# Finding the biaxial strain in the (0001) plane at which CaMg2N2 (P-3m1) reaches a target longitudinal speed of sound

The goal is a longitudinal speed of sound of 8.59 km/s for CaMg2N2 (P-3m1), within 0.01 km/s, by adjusting the biaxial strain in the (0001) plane. The runs below were done with PBEsol in Quantum ESPRESSO. Only the following settings can be run: -2.4, -1.6, -0.8 and 0 %.

I started at 0 %, which gives 8.39 km/s. At an end of the range, the first value was too low. There is nothing further out to try, so the search steps inward to −0.8 %, where the value is 8.49 km/s. Fitting a straight line to the last two runs gives roughly −1.60 %. Taking the nearest available setting, −1.6 %, the result is 8.59 km/s. That is within the tolerance, so −1.6 % is the answer, with a value of 8.59 km/s. The search took three runs.

Below is a summary of the runs discussed so far, listed in the order they were done.

```json
[
  {"strain (%)": 0, "longitudinal speed of sound (km/s)": 8.39},
  {"strain (%)": -0.8, "longitudinal speed of sound (km/s)": 8.49},
  {"strain (%)": -1.6, "longitudinal speed of sound (km/s)": 8.59}
]
```